**Searching crystals of space group Pmmm for a target density**

Using PET-OMat-S in UPET 0.3.1, we calculate the density of 12 crystals of space group Pmmm one after the other until one of them comes within 0.400 g/cm³ of 6.733 g/cm³. The mean atomic mass is known beforehand for all candidates and is given in the following table.

| candidate | mean atomic mass (u) |
|---|---|
| CoPdPtRu | 115 |
| CoNiPtRu | 103 |
| Sn4TeSe2S | 99 |
| HfTi3Si4 | 54 |
| SrCa | 64 |
| NiCuRu2 | 81 |
| SiSn3O8 | 43 |
| CoNiPt2 | 127 |
| MnNi2Pt | 92 |
| Ti2TaPtSi4 | 73 |
| TaRuO4 | 58 |
| MgAl3B8 | 16 |

Earlier results suggest a useful rule for crystals of space group Pmmm: those with a higher mean atomic mass mostly have a higher density. The search followed this rule. The first candidate is CoPdPtRu, and its density comes out as 13.663 g/cm³. Since the value is too high, the next choice is SrCa, with a lower mean atomic mass of 64 u. Its result is 2.201 g/cm³. A linear estimate from the last two results gives a mean atomic mass of about 84 u. The closest remaining candidate is NiCuRu2, at 81 u. It gives 10.644 g/cm³. A straight-line estimate through the latest two results gives a mean atomic mass of about 73 u. Of the candidates not yet calculated, Ti2TaPtSi4 lies nearest, at 73 u, and yields 8.070 g/cm³. After four runs, the search ends without a match. The results so far and the rule that guided the search both point to a wanted crystal with a mean atomic mass between 64 u and 73 u, but none of the candidates not yet tried falls in that range. The closest result was that of Ti2TaPtSi4, at 8.070 g/cm³.